## Selecting from zinc-doped crystals a crystal with a chosen change in volume per atom

Among 11 zinc-doped crystals, we look for one whose change in volume per atom is -0.7 %, to within 0.1 %. Each candidate is calculated in turn with r2SCAN, using the unnamed code.

We begin from the distance to the site's neighbours of the candidates, available from earlier calculations and listed below.

```
candidate  crystal structure                      defect  mean distance to neighbours (Å)
AlCuSe2                I-42d  Zn-doped, cell of 40 atoms                             2.49
MgB2                  P6/mmm  Zn-doped, cell of 72 atoms                             2.49
LiSiBO4                  I-4  Zn-doped, cell of 35 atoms                             1.86
Li2ScInO4              I-4m2  Zn-doped, cell of 32 atoms                             2.12
LaCuO3                  R-3c  Zn-doped, cell of 40 atoms                             2.02
AlGa7Pt4               P-43m  Zn-doped, cell of 48 atoms                             2.62
ScAl2InO6                 R3  Zn-doped, cell of 40 atoms                             2.06
Al5Mo                   R-3c  Zn-doped, cell of 36 atoms                             2.78
Ge                  P4_32_12  Zn-doped, cell of 48 atoms                             2.50
Sc3InN                 Pm-3m  Zn-doped, cell of 35 atoms                             3.11
VMo4Si2Ge             I4/mcm  Zn-doped, cell of 32 atoms                             2.61
```

In earlier results for zinc-doped crystals, the crystals whose distance to the site's neighbours is larger mostly have a change in volume per atom that is smaller. This trend guides the choice.

For Zn-doped ScAl2InO6, the first candidate, the calculation gives a change in volume per atom of 2.0 %. Since the value is too high, the next candidate is Zn-doped VMo4Si2Ge, with a larger distance to the site's neighbours of 2.61 Å. Its result is -0.2 %. A linear estimate from the last two results places the target near a distance to the site's neighbours of 2.73 Å. The closest candidate left is Zn-doped Al5Mo, with 2.78 Å. It yields -0.1 %. Against expectation, Zn-doped Al5Mo ends up further from the target. The distance to the site's neighbours is a guide, not a law, and the search continues. To bring the value down, we move to a larger distance to the site's neighbours and take Zn-doped Sc3InN, at 3.11 Å. The calculation gives -0.7 %. With this, the crystal that matches the target of -0.7 % has been found.